Out of 13 crystals that contain aluminium, we want the one with an elastic constant C44 of 154.30 GPa, give or take 5.00 GPa. Each candidate gets its own PET-OMat-S+D3(BJ) run in UPET.

Earlier calculations gave the formation energy for every candidate. The table lists them.

| candidate | structure | formation energy (eV/atom) |
|---|---|---|
| AlGaIn2Sb4 | P-4m2 | -0.0393 |
| AlIn3Sb3P | R3m | -0.0628 |
| Al2GaSbP2 | I-4m2 | -0.2904 |
| Al6GaSbAs6 | R3m | -0.3287 |
| Al2Ga4As3P3 | P3m1 | -0.3823 |
| Al3Ga5S8 | P3m1 | -0.8019 |
| Sc2AlGaN4 | P4/mmm | -1.3378 |
| AlGa3In2N6 | P31m | -0.5487 |
| Al3CuP2Se2 | P-4m2 | -0.5703 |
| Al2GaSb2As | P3m1 | -0.1477 |
| Al6GaP7 | I-4m2 | -0.5534 |
| Sc2AlInN4 | P4/mmm | -1.2640 |
| AlGa4As3P2 | R3m | -0.3518 |

We look at earlier results for crystals that contain aluminium. Those with a higher formation energy mostly show a lower elastic constant C44. So we choose with that in mind.

For Al2GaSbP2, the elastic constant C44 is 45.61 GPa. That's our starting point. The value is too low, so we move to a lower formation energy. We take Sc2AlInN4 (-1.2640 eV/atom) and get 137.34 GPa. That's below the target. We go for a lower formation energy: Sc2AlGaN4, with -1.3378 eV/atom. Result: 157.71 GPa. That matches 154.30 GPa. This is the one. It took three runs.